Calculations with PBEsol in VASP 6.6.1 are used to find at which biaxial strain in the (001) plane the strain normal to the plane of Na2MgGeO4 (C2/m) comes to 0.7 %, within 0.1 %. Runs could be performed at -3, -1.5, +1.5 and +3 % and at no other settings.

To begin with, a run at -3 % gives 1.4 %.

Here the value was too high, and a crystal that is stretched in a plane usually gets thinner across it. The next setting chosen on that basis was -1.5 %, giving 0.7 %. That result is within the tolerance, and no further runs were needed.